# Screening crystals that contain silicon by shear modulus

The question is which of 11 crystals that contain silicon has a shear modulus of 16 GPa, within 4 GPa. The shear modulus is calculated with GFN1-xTB in tblite 0.8.0, one candidate at a time.

Each candidate has a known mean nearest-neighbour distance from previous calculations. The table shows these values.

| candidate | structure | mean nearest-neighbour distance (Å) |
|---|---|---|
| Si2Ge3C5 | Cm | 1.85 |
| GeSiC2 | P4/mmm | 2.14 |
| NbSi3Ge2C2 | Cm | 2.10 |
| Si3Ge4Sn3 | R3m | 2.52 |
| NbSi3Ge3C | R3m | 2.15 |
| Si5PbC6 | P31m | 1.95 |
| Si6GeSn5 | Cm | 2.46 |
| SiGe11 | P3m1 | 2.50 |
| SiGe3Sn2 | P3m1 | 2.53 |
| Si5Ge3SnC3 | P3m1 | 2.11 |
| SiGe7Sn2 | Imm2 | 2.50 |

Earlier results for crystals that contain silicon show a trend. Those with a larger mean nearest-neighbour distance mostly have a lower shear modulus. This trend guides the choice of candidates.

The search starts with Si6GeSn5. The result is 25 GPa. The last result is too high. A larger mean nearest-neighbour distance should help, so SiGe11 (2.50 Å) is calculated. It gives 34 GPa. This goes against the rule of thumb. SiGe11 moved the result away from the target. Factors other than the mean nearest-neighbour distance play a part. With the value too high, the next choice is SiGe3Sn2, which has a larger mean nearest-neighbour distance of 2.53 Å and gives 18 GPa. This crystal is the one that was searched for.